I wanted to find the biaxial strain in the (0001) plane at which GaInN2 (R-3m) has a band gap of 0.45 eV (tolerance 0.01 eV), so I ran SIESTA with PBEsol at several settings. Of all the settings, only -3.6, -2.4, -1.2 and 0 % are open to me for runs.

I began with 0 %, which gave 0.37 eV.
The value from my first run was too low, and that run had used the last setting available in that direction. That left one side only, so I tried -1.2 % and got 0.45 eV.
This is close enough to 0.45 eV, and the search ended with that run.